Our goal is to find, among 10 crystals that contain gallium, a crystal with a transverse speed of sound of 2.48 km/s, to within 0.09 km/s. The transverse speed of sound is calculated with optB86b-vdW in VASP 6.6.1, one candidate at a time.

The table below lists the volume per atom for each candidate, taken from earlier calculations.

| candidate | structure | volume per atom (Å³) |
|---|---|---|
| Ru3GaC | Pm-3m | 12.8 |
| ScGa3 | Cu3Au type | 17.0 |
| GaAs | zinc blende | 23.2 |
| GaAgSe2 | P-4m2 | 25.0 |
| Ga2Au | antifluorite | 19.3 |
| GaN | zinc blende | 11.5 |
| GaSb | zinc blende | 29.2 |
| Ga2Pt | antifluorite | 17.7 |
| LiGa | Fd-3m | 15.0 |
| GaAgTe2 | P-4m2 | 30.8 |

To choose the next candidate, we lean on earlier results for crystals that contain gallium, which show that those with a larger volume per atom mostly have a lower transverse speed of sound.

1. The first candidate is Ga2Au, which gives 1.28 km/s.
2. As the result falls short of the target, GaN, with a smaller volume per atom of 11.5 Å³, is calculated next and gives 4.17 km/s.
3. A straight line through the last two results puts the target at a volume per atom of about 16.1 Å³. Of the crystals left, ScGa3 comes closest with 17.0 Å³, and it gives 2.52 km/s.

This is the crystal we were looking for, so the search ends here.